The strain normal to the plane of HgCdSe2 (P3m1) as a function of biaxial strain in the (0001) plane, with a search for a target value

The question is which biaxial strain in the (0001) plane brings the strain normal to the plane of HgCdSe2 (P3m1) to -0.49 % within 0.09 %. I calculate this with r2SCAN in GPAW. My calculations cover -1, -0.5, +0.5 and +1 % and nothing else.

Starting at -0.5 %, I get 0.46 %.
The value so far is too high. Since a crystal that is stretched in a plane usually gets thinner across it, I moved to +1 %, which gave -0.90 %.
From a straight line through the last two points, the target should lie at about +0.55 %. The closest setting I can use is +0.5 %, and it gives -0.45 %.
With this, the search is done. The result is within the tolerance, and it took three runs.

The table below lists all runs described above, in the order I made them.

```
strain (%)  normal strain (%)
-0.5                     0.46
1                       -0.90
0.5                     -0.45
```